Screening of point defects in crystals that contain silicon for substitution energy

Among 11 point defects in crystals that contain silicon, a crystal is sought whose substitution energy equals 2.84 eV, within 0.30 eV. Each candidate is calculated in turn with HSE06 in the unnamed plane-wave code.

The following table lists the distance to the site's neighbours of each candidate, known from earlier calculations.

```
candidate	crystal structure	defect	mean distance to neighbours (Å)
MgCu2SiS4	Pmn2_1	Sb-doped, cell of 32 atoms	2.4886
ZnCdSi2As4	I-4	Au-doped, cell of 64 atoms	2.5395
Ta2Si	I4/mcm	Ag-doped, cell of 24 atoms	3.0291
HfSi2	Cmcm	Sn-doped, cell of 30 atoms	2.7873
CuRh2Si	Heusler	Pd-doped, cell of 32 atoms	2.5545
Ti6SiGe2	P-62m	As-doped, cell of 54 atoms	2.5755
SiO2	P3_221	Be-doped, cell of 27 atoms	1.5839
MgGa2SiN4	I-42m	Ge-doped, cell of 40 atoms	1.8929
Pd2Si	P-62m	As-doped, cell of 27 atoms	2.6377
SiC	R3m	Sn-doped, cell of 40 atoms	2.0671
Si3N4	P6_3/m	Rh-doped, cell of 42 atoms	1.9396
```

Earlier results for point defects in crystals that contain silicon show that those with a larger distance to the site's neighbours mostly have a lower substitution energy, and this guides the choice.

1. Calculation begins with Sn-doped HfSi2, which gives 0.88 eV.
2. Since the result falls short of the target, the next candidate is Sb-doped MgCu2SiS4, with a smaller distance to the site's neighbours of 2.4886 Å. Its result is 2.92 eV.

Since its value falls within the tolerance, this crystal is the one sought.